### Finding the biaxial strain in the (010) plane that gives Fe2Ni3Pd2Ru (Pmm2) a chosen density

At which biaxial strain in the (010) plane does the density of Fe2Ni3Pd2Ru (Pmm2) equal 9.737 g/cm³, within 0.010 g/cm³? Calculations with PBE in VASP settle it. The search is limited to -1.5, -0.75, 0, +0.75 and +1.5 %. Runs cannot be made at any other setting.

At +0.75 %, the first calculation gives 9.707 g/cm³. So far the result is too low. Since stretching a crystal usually lowers its density, the search moves to -0.75 %. That run gives 9.844 g/cm³. Between -0.75 % and +0.75 %, the value passes the target. The run at 0 % splits that range. It yields 9.775 g/cm³. The target, 9.737 g/cm³, sits between two neighbouring settings. These are 0 % and +0.75 %. Each result is outside the tolerance. +0.75 % gives the nearer value, 9.707 g/cm³. Interpolating between them gives roughly +0.42 %.